### Finding the biaxial strain in its plane that gives GeSb2Te4 (single layer) a chosen band gap

Let me now determine at which biaxial strain in its plane the band gap of GeSb2Te4 (single layer) equals 0.342 eV to within 0.020 eV. I calculate it with HSE06, running VASP 6.6.1. I should add that the structures themselves were relaxed earlier with PBE, not with the method used for these values. Keep in mind that the only settings I am able to compute are -2, -1, 0, +1 and +2 %.

Starting at 0 %, I find 0.507 eV.

The result lies above the target, and a second run is needed to find the direction. At -2 % it comes out at 0.671 eV.

Drawing a straight line through the last two results, I expect the target near +2.0 %. I take the closest available setting, +2 %, and get 0.341 eV.

The result lies within the tolerance of the target, so I am done after three runs.